Finding the biaxial strain in the (0001) plane that gives GaAlN2 (R3m) a chosen mean nearest-neighbour distance

At which biaxial strain in the (0001) plane does the mean nearest-neighbour distance of GaAlN2 (R3m) come to 1.9194 Å, within 0.0009 Å? This is answered with PET-MAD-S 1.6 in UPET 0.3.1. The available runs are limited to 0, +1, +2 and +3 %.

A first run is made at +1 %. The result is 1.9118 Å. So far the value is too low. It is known that stretching a crystal usually moves its atoms apart. The search therefore moves to +2 %, which gives 1.9189 Å. With this, the target is reached. Two runs were needed in total.